# Which of the crystals that contain gallium has the wanted band gap

This entry searches 14 crystals that contain gallium for one with a band gap of 1.1 eV, within 0.1 eV. Each candidate is calculated in turn with LDA in GPAW. Before these calculations, all structures had been relaxed with r2SCAN+D3(BJ). Each candidate's mean atomic mass is already available, as listed here.

| candidate | mean atomic mass (u) |
|---|---|
| Ga2Se3 (P-3m1) | 75.27 |
| Ga6Te7Se2 (C2/m) | 97.97 |
| Ga6In2Te3Se5 (P3m1) | 89.10 |
| Ga2In4Se9 (C2/m) | 87.30 |
| Ga2TeS2 (I4_1md) | 66.23 |
| Ga2GePbTe2 (C2/m) | 112.41 |
| Ga3InTe2SeS (Cm) | 86.28 |
| GaInS2 (P6_3mc) | 62.17 |
| GaIn3Se2S2 (Pm) | 79.53 |
| Ga6Se5S (Cm) | 70.44 |
| GaN5O14 (I-4) | 18.19 |
| GaIn3S4 (Pm) | 67.80 |
| Ga4In2Se9 (C2/m) | 81.28 |
| Ga3In5Te8 (P3m1) | 112.75 |

Earlier results for crystals that contain gallium show that those with a higher mean atomic mass mostly have a smaller band gap, which helps guide the choice. First up is GaIn3Se2S2, with a result of 0.4 eV. Since the result is below the target, a crystal with a lower mean atomic mass comes next. GaInS2, at 62.17 u, gives 0.8 eV. To bring the value up, a crystal with a lower mean atomic mass is needed. GaN5O14, with a mean atomic mass of 18.19 u, gives 1.3 eV. Here the search comes to an end. Going by the rule that guided it and the results in hand, the crystal being sought would have a mean atomic mass between 18.19 u and 62.17 u. None of the candidates still untried falls there. For reference, the closest result was 1.3 eV, obtained for GaN5O14.